This example asks at which strain along [11-20] under uniaxial stress the uniaxial stress of Si2GeSn (P3m1) equals 1.7 GPa, to within 0.2 GPa. We answer it by calculations in CP2K 2026.2 with PBE. Calculations are available only at the following settings: -1.6, -0.8, +0.8 and +1.6 %.

At -0.8 %, the first calculation gives -0.9 GPa. The value so far is too low. Since more stretching needs more tensile stress, the next setting should lie on the side this indicates, so we try +0.8 %. It gives 0.8 GPa. If we draw a straight line through the last two results, it meets the target near +1.65 %. We run at +1.6 %, the closest setting available, and obtain 1.7 GPa. The result lies within the tolerance, so no further runs are needed.

To summarize, the table that follows gives each run in turn, in the order in which they were made.

| strain (%) | uniaxial stress (GPa) |
|---|---|
| -0.8 | -0.9 |
| 0.8 | 0.8 |
| 1.6 | 1.7 |